Target maximum atomic spin moment of Al2CoCu (R3m): scan over biaxial strain in the (10-10) plane

This search looked for the biaxial strain in the (10-10) plane at which Al2CoCu (R3m) had a maximum atomic spin moment of 1.15 μB, within 0.01 μB. All runs used PBE in VASP 6.6.1. Calculations were possible only at 0, +1, +2 and +3 %, so the search was restricted to these settings.

We started at 0 %, which gave 1.03 μB. The opening run sat at one end of the range of settings, and its result was too low. That left settings on one side only, and the run at +1 % that followed gave 1.09 μB. From the last two runs, a linear estimate placed the target near +2.0 %. We used the closest available setting, +2 %, and obtained 1.13 μB. Since the last step had not gone far enough, the next run was at +3 %. The result was 1.15 μB. The value fell within the tolerance around the target of 1.15 μB, which ended the search.